The question here is at which pressure the lattice parameter a of Ga2S3 (Imm2) reaches 3.551 Å, within 0.005 Å. I answer it with calculations using WC in SIESTA. For reference, the settings that can be run are 0, 2, 4 and 6 GPa. Values in between cannot be computed directly.

The run at 0 GPa comes out at 3.657 Å.

The value so far is too high. Since pressure usually shortens the lattice parameters, the next run moves to 2 GPa, which gives 3.616 Å.

The straight line through the two latest points crosses the target at roughly 5.2 GPa. At 6 GPa, the nearest setting, the value is 3.550 Å.

This lies within the tolerance of the target, so the search ends here.